### Finding the biaxial strain in the (100) plane that gives SnO2 (rutile) the minimum direct gap we want

Our task is to find the biaxial strain in the (100) plane at which SnO2 (rutile) has a minimum direct gap of 0.602 eV, within 0.010 eV. We shall do this by running PBEsol calculations in VASP. Runs are possible at 0, +1, +2 and +3 %, and at no other settings in between or beyond these.

The first run, at 0 %, gives 0.877 eV.

Our first run sat at one end of the range of settings, and the value it gave was too high. The only way forward is towards the other end, so we try +2 % next and obtain 0.689 eV.

The last two runs define a straight line, which crosses the target near +2.9 %. The closest setting on offer is +3 %. It gives 0.605 eV.

The result is close enough to the target value of 0.602 eV, so no further runs are needed.

For reference, here are all of the runs from this example, in the order we made them.

| strain (%) | minimum direct gap (eV) |
|---|---|
| 0 | 0.877 |
| 2 | 0.689 |
| 3 | 0.605 |